We looked for a defect formation energy of 3.96 eV, within 0.30 eV, among 12 titanium vacancies. One candidate at a time was calculated with PBEsol in VASP 6.6.1. For each candidate, the outward shift of the neighbours has been calculated previously. The values are collected below.

| candidate | crystal structure | defect | mean outward shift of neighbours (Å) |
|---|---|---|---|
| TiAl2Mo3C2 | P3m1 | Ti vacancy, cell of 31 atoms | -0.025 |
| TiIrSi2 | Pmc2_1 | Ti vacancy, cell of 31 atoms | -0.112 |
| TiO2 | P4_2/mnm | Ti vacancy, −1.2% biaxial strain in the (001) plane, cell of 23 atoms | 0.156 |
| Ti2TaNbSi4 | Pmmm | Ti vacancy (next to 8 Si and 4 Ta), cell of 31 atoms | -0.087 |
| Ti4CN3 | Pm-3m | Ti vacancy (next to 2 C and 4 N), cell of 31 atoms | 0.044 |
| HfTiSi3Ge | Cm | Ti vacancy (site 2 of 2), cell of 23 atoms | -0.076 |
| TiNbMoSi6 | P2 | Ti vacancy, cell of 35 atoms | -0.064 |
| Zr3HfTi2N6 | P-3m1 | Ti vacancy, cell of 47 atoms | 0.100 |
| TiTaWN3 | P3m1 | Ti vacancy, cell of 23 atoms | 0.070 |
| Ti6ZnSn | P-6m2 | Ti vacancy (site 2 of 2), cell of 23 atoms | -0.015 |
| Hf2Ti2C3N | R-3m | Ti vacancy, cell of 31 atoms | 0.065 |
| TiNiSi4 | R-3m | Ti vacancy, cell of 23 atoms | -0.075 |

Earlier results for titanium vacancies show that those with a larger outward shift of the neighbours mostly have a higher defect formation energy. This trend guides the choice of candidates.

1. The first calculation, for the Ti vacancy in Ti4CN3, gave 5.25 eV.
2. The value was too high. The next candidate, the Ti vacancy in TiAl2Mo3C2, has a smaller outward shift of the neighbours of -0.025 Å, and it gave 4.57 eV.
3. A straight line through the last two results puts the target at an outward shift of the neighbours of about -0.087 Å. Of the remaining candidates, the Ti vacancy in Ti2TaNbSi4 comes nearest, at -0.087 Å, and it gave 2.28 eV.
4. A linear estimate based on the last two results points to an outward shift of the neighbours of about -0.042 Å. The next candidate was therefore the Ti vacancy in TiNbMoSi6, at -0.064 Å, which gave 3.76 eV.

It is therefore the crystal that was looked for. The search required four runs.